At which pressure does the mean nearest-neighbour distance of ZnCd2PbSe4 (P3m1) come to 2.62 Å, within 0.01 Å? This question is addressed by PBE calculations performed with Quantum ESPRESSO. The search is restricted to the discrete settings 0, 1.5, 3, 4.5 and 6 GPa.

At 0 GPa, the first run returns 2.64 Å.

The present value is too high. Because pressure usually brings the atoms closer together, the appropriate next setting is 1.5 GPa, and this yields 2.62 Å.

With 2.62 Å at 1.5 GPa, the target is met after two runs.